The question is at which biaxial strain in the (100) plane the volume per atom of Si2GeO6 (C222) reaches 14.88 Å³, within 0.03 Å³. Calculations with rigid-ion Morse in LAMMPS answer it. Runs are available only at -2, -1, 0, +1 and +2 %.

Run one is at +1 % and gives 15.03 Å³. The last result was too high. The next setting was chosen on the side indicated by a known effect. That effect is that stretching a crystal usually gives it more volume. With −1 %, the value is 14.75 Å³.

From a straight line through the last two runs, the target lies at about −0.1 %. At 0 %, the nearest setting, the result is 14.89 Å³. This value lies close enough to the target of 14.88 Å³. The search is complete.